### Which of the crystals that contain gallium has the wanted electronic permittivity

Problem: which of 12 crystals that contain gallium has an electronic permittivity of 3.94, within 0.20? I calculate the electronic permittivity with r2SCAN in the unnamed plane-wave code, one candidate at a time.

Here is the band gap of each candidate as known from earlier calculations.

| candidate | structure | band gap (eV) |
|---|---|---|
| GaAg2BSe4 | I-4 | 1.3 |
| Al2Ga4P3N3 | C222 | 1.4 |
| GaN | wurtzite | 2.4 |
| GaIn3O6 | R3 | 2.0 |
| ZnGa2GeN4 | I-42m | 2.1 |
| Al3Ga2InN6 | P31m | 2.6 |
| GaP | R-3m | 1.0 |
| YSc3GaN5 | R3m | 0.7 |
| TaGaO4 | C2/m | 4.7 |
| Sc2GaN3 | Cmc2_1 | 1.4 |
| AlGaBN3 | P3m1 | 3.4 |
| AlGaS5 | I-4 | 2.3 |

Earlier results for crystals that contain gallium show that those with a larger band gap mostly have a lower electronic permittivity. I use this to choose the next candidate.

First I calculate Al3Ga2InN6: 5.00. Too high. I move to a larger band gap and choose AlGaBN3 (3.4 eV), which gives 4.84. To bring the value down I need a larger band gap, so I calculate TaGaO4 (4.7 eV) and find 3.95. That matches the target of 3.94 within the tolerance, so I stop here.